## The Young's modulus of crystals of four elements compared with a target value

Among 10 crystals of four elements, the question is which has a Young's modulus of 93.03 GPa, within 5.00 GPa. To answer it, candidates are calculated in turn with PET-OMat-S in UPET.

Previous calculations provide the mean nearest-neighbour distance of each candidate. They are listed in the table below.

| candidate | mean nearest-neighbour distance (Å) |
|---|---|
| Ni4PdPt3Si8 (Pm) | 2.348 |
| Al2GaSbP2 (Imm2) | 2.453 |
| ScAl2InN4 (P-42m) | 1.985 |
| Al2GaIn2Sb5 (Imm2) | 2.731 |
| ScAlSeS2 (P2/m) | 2.458 |
| Cd2HgTe2S (P3m1) | 2.723 |
| Ga2CdSiAs4 (I-42m) | 2.453 |
| HfNi2SnO6 (R3) | 2.050 |
| Al3Ga2Sb2As3 (R3m) | 2.538 |
| TaIr2RuO8 (Cmm2) | 1.994 |

To choose among the candidates, we use what earlier results for crystals of four elements show: a larger mean nearest-neighbour distance mostly comes with a lower Young's modulus. First calculated is Cd2HgTe2S, and the result is 37.54 GPa. The value is too low. A smaller mean nearest-neighbour distance should help, so Al3Ga2Sb2As3 (2.538 Å) is next. Its result is 80.46 GPa. Joining the last two results by a straight line, the target falls at a mean nearest-neighbour distance of roughly 2.484 Å. Among those left, ScAlSeS2 with 2.458 Å is nearest, and its result is 78.49 GPa. The result for ScAlSeS2 moved away from the target, against the rule of thumb, so the mean nearest-neighbour distance is not all that counts. The search continues. Since the result lies below the target, we turn to a crystal with a smaller mean nearest-neighbour distance. This is Ni4PdPt3Si8, at 2.348 Å, and it gives 163.26 GPa. The value is too high. A larger mean nearest-neighbour distance should help, so Al2GaSbP2 (2.453 Å) is next. Its result is 93.75 GPa. Al2GaSbP2 meets the target with 93.75 GPa, after five runs.